At what thickness of a film with (10-11) faces does the band gap of MgSiO3 (R-3) reach 3.487 eV, within 0.010 eV? To be settled by LDA calculations in Quantum ESPRESSO 7.5. Only 3.9, 7.8, 11.7 and 15.6 Å can be run, and nothing else is available.

Began at 3.9 Å and got 2.904 eV.

A value below the target at the end of the range leaves only one direction open. The run with 7.8 Å comes next and gives 3.312 eV.

Not there yet, though the trend is right. The run at 11.7 Å gives 3.458 eV.

Moving on in the same direction to 15.6 Å, since the last step fell short, gives 3.488 eV.

Inside the tolerance, so search finished. Total: four runs.